Using PBEsol in VASP 6.6.1, I calculate the ionisation energy of 13 films that contain gallium one at a time until one reaches 4.86 eV within 0.04 eV. For each candidate, the mean nearest-neighbour distance from earlier calculations is:

```
candidate         crystal structure                     film  mean nearest-neighbour distance (Å)
AlGa4As4P(100)                 Imm2                    8.0 Å                                 2.40
GaIn4AsP4(010)                   Cm                    8.2 Å                                 2.46
Ga3In3SbAs5(100)                  –  12 Å, Sb at the surface                                 2.50
Al3GaS6(010)                     Cm                    3.6 Å                                 2.21
AlGa2Sb3(010)                  Imm2                   19.5 Å                                 2.64
AlGaAsN(11-20)                  R3m                    7.1 Å                                 2.01
AlGaSbAs(11-20)                 R3m                   10.5 Å                                 2.50
AlGaSbP(11-20)                 P3m1                    8.2 Å                                 2.42
Ga3Sb2As(11-20)                P3m1                    8.5 Å                                 2.54
GaCuO2(11-20)              P6_3/mmc                    5.9 Å                                 1.85
Al2GaN3(010)                      –  14 Å, Al at the surface                                 1.87
Ga2SbP(11-20)                  P3m1                    4.1 Å                                 2.37
Al2Ga3Sb4P(100)                Imm2                    8.5 Å                                 2.56
```

Earlier results for films that contain gallium show that those with a larger mean nearest-neighbour distance mostly have a smaller value of ionisation energy. I use this to choose the next candidate. The search begins with Ga2SbP(11-20). Its ionisation energy is 5.37 eV. That is too high, so I take a crystal with a larger mean nearest-neighbour distance next: AlGa2Sb3(010), whose mean nearest-neighbour distance is 2.64 Å. It gives 4.60 eV. Linear estimate from the last two runs: a mean nearest-neighbour distance of about 2.55 Å. Of those left, Ga3Sb2As(11-20) (2.54 Å) is nearest and gives 4.66 eV. Too low, so I move to a smaller mean nearest-neighbour distance and pick AlGaSbP(11-20) (2.42 Å). The result is 5.07 eV. The result is above the target. Next is Ga3In3SbAs5(100), with a larger mean nearest-neighbour distance of 2.50 Å, which gives 4.88 eV. The result lies within the tolerance, so this crystal is the one sought.